# The elastic constant C11 as a search criterion across crystals that contain carbon

Target: an elastic constant C11 of 82 GPa, within 5 GPa. Candidates: 9 crystals that contain carbon. Method: PET-OMat-S in UPET, one candidate per run.

Earlier calculations give the volume per atom of each candidate:

```
candidate          volume per atom (Å³)
Hf3CN (R-3)                      14.358
HfWSiC (R3m)                     14.339
Mo2SiC (R-3m)                    12.930
TiCo3C (Pm-3m)                   10.582
V2AlC (R3m)                      12.030
Ge2SnPb2C (I-4m2)                27.347
HfSi3C4 (P3m1)                   11.879
ZrNb2CN2 (I4/mmm)                11.648
Hf4Al2CN (P-3m1)                 16.278
```

Among crystals that contain carbon, those with a larger volume per atom mostly have a lower elastic constant C11, according to earlier results. The search uses this trend.

We start with Mo2SiC. It gives 248 GPa. Since the value is too high, we try Hf4Al2CN. Its volume per atom of 16.278 Å³ is larger. The result is 264 GPa. The result for Hf4Al2CN moved away from the target, against the rule of thumb. So volume per atom is not all that counts. The search goes on. Since the value is too high, we try Ge2SnPb2C. Its volume per atom of 27.347 Å³ is larger. The result is 81 GPa. The tolerance is met. The search is complete after three runs.